For 10 crystals of space group Cm, the effective hole mass is computed one by one with LDA using CP2K, until a value of 0.324 mₑ within 0.050 mₑ is found. Values of the minimum direct gap are available for all candidates from earlier calculations. They are set out in the following table.

| candidate | minimum direct gap (eV) |
|---|---|
| Sc2GaInS6 | 1.52 |
| ZnCd3Te2Se2 | 0.40 |
| AlGa2In3Se3S3 | 0.63 |
| AlGaIn4Se3S3 | 1.39 |
| Al3AsP2 | 1.90 |
| B3AsP2 | 1.37 |
| ScIn2BN4 | 0.75 |
| In4Se3S | 0.33 |
| ScAl2InS6 | 1.55 |
| YAl3In2N6 | 1.74 |

The choice is guided by earlier results for crystals of space group Cm, in which the effective hole mass is mostly larger where the minimum direct gap is larger. The first candidate is Al3AsP2, and its effective hole mass comes out as 0.412 mₑ. The value exceeds the target. Next, YAl3In2N6 is chosen for its smaller minimum direct gap (1.74 eV), and 1.323 mₑ is obtained. With YAl3In2N6, the distance to the target increases, so the minimum direct gap cannot be the only relevant quantity. The search is carried on. As the value lies above the target, AlGa2In3Se3S3 is selected, having a smaller minimum direct gap of 0.63 eV. It gives 0.244 mₑ. By a straight line through the last two points, the target lies near a minimum direct gap of 0.71 eV. ScIn2BN4, with 0.75 eV, comes closest and gives 0.305 mₑ. The search is ended here, since this crystal is the one sought. It was found after four runs.